Finding a crystal with the wanted effective electron mass among crystals of three elements

The question was which of 14 crystals of three elements had an effective electron mass of 0.559 mₑ, within 0.030 mₑ. I calculated the effective electron mass for one candidate at a time with LDA in GPAW 26.7.0.

For each candidate, the minimum direct gap from earlier calculations is shown in the table.

\begin{tabular}{lrr}
\hline
candidate & structure & minimum direct gap (eV) \\
\hline
RbLiS & P4/nmm & 3.0 \\
CaZrO3 & cubic perovskite & 3.5 \\
Ag2HgI4 & P-42m & 0.9 \\
SiSn3S8 & R-3m & 0.8 \\
NaTlF4 & R-3m & 3.2 \\
NaInF4 & R-3m & 4.5 \\
MgZnSe2 & P3m1 & 1.6 \\
Al2CS & R3m & 1.7 \\
NbRuBi & half-Heusler & 1.5 \\
NaScO2 & R-3m & 4.7 \\
Mg4CdO5 & Immm & 3.0 \\
TaAlC2 & P6\_3mc & 1.0 \\
Cs2HfF6 & P-3m1 & 7.5 \\
SrZn2P2 & P-3m1 & 0.9 \\
\hline
\end{tabular}

For crystals of three elements, a larger minimum direct gap had mostly gone with a larger effective electron mass in earlier results. I chose candidates with that in mind. My first pick was MgZnSe2, with a result of 0.126 mₑ. The result was below the target, so the next candidate needed a larger minimum direct gap. I chose NaScO2 (4.7 eV), which gave 1.045 mₑ. Too high, so I moved to a smaller minimum direct gap and tried Al2CS, whose minimum direct gap is 1.7 eV. The result was 0.317 mₑ. That was too low, so I took a crystal with a larger minimum direct gap next: NaTlF4, with a minimum direct gap of 3.2 eV. It gave 0.551 mₑ. The result was within the tolerance, so the search among the crystals ended here after four runs.